Selecting from crystals of space group P4mm that contain oxygen by density

Calculations with MACE-MPA-0 in MACE are used to find which of 9 crystals of space group P4mm that contain oxygen has a density of 6.4 g/cm³. Candidates are taken one by one, and a deviation of up to 0.1 g/cm³ is accepted.

The known mean atomic masses of the candidates are listed below.

| candidate | mean atomic mass (u) |
|---|---|
| Ba2SrTi3O9 | 43.32 |
| MgZrO3 | 32.71 |
| BaSrCuTeO2 | 74.68 |
| CaNb2PbO6 | 52.91 |
| BaCaHf2O6 | 63.04 |
| BaYCuRuO5 | 52.32 |
| Ba2HfTiO6 | 59.70 |
| NaZr2BiO6 | 51.04 |
| Sr2HfTiO6 | 49.76 |

The search relies on a trend seen in earlier results for crystals of space group P4mm that contain oxygen. Those with a higher mean atomic mass mostly have a higher density.

1. For a start, NaZr2BiO6 is taken. Its density is 5.6 g/cm³.
2. Too low. The search moves to a higher mean atomic mass and takes BaCaHf2O6 (63.04 u). Its result is 7.2 g/cm³.
3. A straight line through the last two results puts the target at a mean atomic mass of about 57.04 u. Of the remaining candidates, Ba2HfTiO6 comes nearest, with 59.70 u, and gives 7.0 g/cm³.
4. The value lies above the target, so the next candidate needs a lower mean atomic mass. CaNb2PbO6, with 52.91 u, gives 6.5 g/cm³.

That matches the target of 6.4 g/cm³, so this is the crystal sought. The search stops here.